Which of the crystals that contain hafnium has the wanted mean nearest-neighbour distance

Which of 13 crystals that contain hafnium has a mean nearest-neighbour distance of 2.2567 Å, within 0.0300 Å? To find out, I calculated the mean nearest-neighbour distance for one candidate at a time. I used PBEsol in GPAW.

The mean atomic mass is already known for every candidate. It is listed in the table below.

| candidate | structure | mean atomic mass (u) |
|---|---|---|
| Hf4CdPt | C2/m | 170.2 |
| HfTaSiC | R3m | 99.9 |
| HfGa4 | Im-3m | 91.5 |
| HfSb | CsCl type | 150.1 |
| ZrHfO4 | R-3m | 55.6 |
| HfSnN2F2 | P-4m2 | 60.5 |
| HfNbSi2C4 | P3m1 | 47.0 |
| ZrHfSn2O8 | P-1 | 52.9 |
| HfTaC | R3m | 123.8 |
| HfTa2C3 | P-3m1 | 96.1 |
| Zr2HfN3 | C2/m | 67.2 |
| HfIn | Pnma | 146.7 |
| ZrHfSiC | P4/mmm | 77.5 |

We use a trend to guide the search. For crystals that contain hafnium, earlier results link a higher mean atomic mass to a larger mean nearest-neighbour distance in most cases.

First, HfSb is calculated. The result is 3.0288 Å. The value lies above the target. A crystal with a lower mean atomic mass is therefore next. This is HfSnN2F2, at 60.5 u. The result is 2.1195 Å. From the last two results, a straight line points to a mean atomic mass near 74.0 u. Among those left, ZrHfSiC has the closest value, 77.5 u. The calculation gives 2.5012 Å. A straight line through the last two results puts the target at a mean atomic mass of about 66.6 u. Of the remaining candidates, Zr2HfN3 comes nearest, with 67.2 u. It gives 2.2493 Å. The result lies within the tolerance. This crystal is the answer, found after four runs.